### Screening crystals of four elements for a target effective hole mass

The task is to find, among 13 crystals of four elements, one with an effective hole mass of 2.252 mₑ to within 0.080 mₑ. I run PBEsol in SIESTA 5.4.2 for one candidate after another. For the structures, I used the result of a relaxation with r2SCAN done before these runs. Earlier calculations provide the band gap for all candidates, as follows.

| candidate | structure | band gap (eV) |
|---|---|---|
| ZrHf2TiO8 | Pmm2 | 2.688 |
| Li4Nb4SO7 | Cm | 1.345 |
| Mg3Zn4Cd2Se9 | Cm | 1.401 |
| HfTiPb2O6 | P4/mmm | 1.655 |
| Ti2SnPbO6 | P4mm | 0.856 |
| Mg2TaSb3O12 | Cmm2 | 1.774 |
| BaHfAl2O6 | P4/mmm | 2.016 |
| ZrHfGe2O8 | P-1 | 2.447 |
| Mg3Zn2Cd4Se9 | Cm | 1.199 |
| ScNbSi2O8 | I-4m2 | 2.791 |
| Hf2SiPbO8 | Pm | 1.273 |
| Hf3Si6Ge3N16 | P1 | 2.886 |
| HfSnPb2O6 | P4/mmm | 2.315 |

I choose the next candidate using a trend seen earlier for crystals of four elements: where the band gap is larger, the effective hole mass is mostly larger as well.

I start with Li4Nb4SO7, which gives 0.696 mₑ.

Too low, so I move to a larger band gap and pick ZrHf2TiO8 (2.688 eV). The result is 1.624 mₑ.

Below the target. A crystal with a larger band gap comes next, Hf3Si6Ge3N16 with 2.886 eV, giving 2.177 mₑ.

That matches the target of 2.252 mₑ within the tolerance, and I stop after three runs.